This section records a search for the biaxial strain in the (001) plane at which the strain normal to the plane of HfO2 (Pnma) equals 2.00 % to within 0.20 %. All runs used PET-MAD-S 1.6 in UPET. My runs can be set up at -2.4, -1.2, +1.2 and +2.4 % and nowhere else.

I started at +1.2 %, which gives -1.00 %. The current value is too low. From physics, a crystal that is stretched in a plane usually gets thinner across it. The next setting is therefore -1.2 %, and there the value is 1.02 %. The linear estimate from the last two runs is about -2.4 %. I used -2.4 %, the nearest setting available, and it gives 2.07 %. The result meets the target of 2.00 % within the tolerance, so the search ends after three runs.